At which biaxial strain in the (001) plane does the volume per atom of NbSbO5 (Cc) reach 11.923 Å³, within 0.020 Å³? Calculations with PBE in VASP 6.6.1 are used to find out. For this, the options are -2.4, -1.6, -0.8 and 0 %, with nothing outside that list.

The search opens with a run at −0.8 %. The result is 12.117 Å³.

−1.6 % comes next, because the value is too high and stretching a crystal usually gives it more volume. This run gives 11.995 Å³.

The last two runs, joined by a straight line, suggest about −2.07 %. At −2.4 %, the nearest setting on offer, the result is 11.873 Å³.

Between −2.4 % and −1.6 %, two adjacent settings, the result passes 11.923 Å³, yet neither one lands within tolerance. The nearest is −2.4 %, giving 11.873 Å³. A linear estimate places the crossing near −2.07 %.